Our candidates are 11 single layers. The goal is an electron affinity of 3.895 eV, within 0.070 eV. Each calculation uses SCAN in GPAW and covers one crystal. The geometry of each crystal was relaxed earlier, using PBE+D3(BJ). First, the band gap of every candidate. Earlier calculations give these values:

```
candidate	band gap (eV)
ZrHfS4	1.43
InTe	1.82
GaSe	2.45
Cu2WS4	1.77
ZrS2	1.46
SiS2	3.68
HfTiS4	0.66
MoS2	1.86
WSe2	1.72
PtSe2	1.61
WS2	1.97
```

Earlier results give us a rule of thumb for single layers. When the band gap is larger, the electron affinity is mostly smaller. This guides which candidate we try.

1. We start with SiS2. The result is 3.105 eV.
2. That is too low. So next we pick a crystal with a smaller band gap: GaSe, at 2.45 eV. It gives 3.651 eV.
3. Draw a straight line through the last two results. It reaches the target near a band gap of 1.90 eV. The closest remaining candidate is MoS2 (1.86 eV), and it gives 4.314 eV.
4. A straight line through the last two results puts the target at a band gap of about 2.23 eV. Of the crystals left, WS2 comes nearest, at 1.97 eV. It gives 3.959 eV.

So the search ends here, after four runs. This is the crystal we wanted.